# Finding the biaxial strain in the (0001) plane that gives MgZnSe2 (P3m1) a chosen isotopically pure lattice thermal conductivity at 300 K

Using PET-MAD-S 1.6+D3(BJ) in UPET, I searched for the biaxial strain in the (0001) plane at which MgZnSe2 (P3m1) has an isotopically pure lattice thermal conductivity at 300 K of 14.3 W/(m K), with a tolerance of 0.2 W/(m K). It should be said that runs could only be carried out at -1, 0, +1 and +2 %, and no intermediate settings were considered.

At 0 %, the first calculation gives 16.8 W/(m K). This is too high, and one run does not show which way to go, so a second run was made at +1 %. It gives 15.8 W/(m K). A straight line through the last two runs reaches the target at about +2.5 %. The nearest available setting is +2 %, which gives 14.2 W/(m K). This is within the tolerance, so the search ended here.